## Selecting from films that contain lead by electron affinity

We search 11 films that contain lead for one with an electron affinity of 3.250 eV to within 0.060 eV, running LDA calculations in SIESTA one candidate at a time. Before these calculations, all structures had been relaxed with PBEsol. The table below lists the band gap for every candidate, taken from earlier calculations.

```
candidate,crystal structure,film,band gap (eV)
Pb2TeS(11-20),R-3m,8.7 Å,1.0
SnPbSeS(11-20),R3m,6.3 Å,0.3
CdPb2SeS2(10-10),P-3m1,3.6 Å,0.3
PbTe(001),rock salt,9.6 Å,0.8
WPbS4(001),I4_1/a,11.6 Å,0.8
HfPbO3(001),Pnma,8.7 Å,1.9
Ba2PbO4(001),I4/mmm,13.3 Å,1.6
Pb5Te2S3(11-20),R-3m,4.3 Å,1.4
CsPbBr3(010),Pnma,9.1 Å,3.1
Sn4PbSe5(100),I4/mmm,8.5 Å,0.7
Pb2SeS(110),P4/mmm,12.0 Å,1.0
```

For films that contain lead, earlier results suggest a simple guide: a larger band gap usually comes with a smaller electron affinity.

The search begins with PbTe(001), which gives 3.945 eV. We need to come down, so we try a larger band gap: Ba2PbO4(001) at 1.6 eV, which gives 2.259 eV. The value falls short, so we look for a smaller band gap. Pb2TeS(11-20) has 1.0 eV and gives 3.829 eV. With the result above the target, the next choice is Pb5Te2S3(11-20), which has a larger band gap of 1.4 eV. Its result is 3.418 eV. After four runs, the search ends without a match. Judging by the results so far and the rule that guided the search, the crystal we want should have a band gap between 1.4 eV and 1.6 eV, but none of the untried candidates falls in that range. The closest result came from Pb5Te2S3(11-20), at 3.418 eV.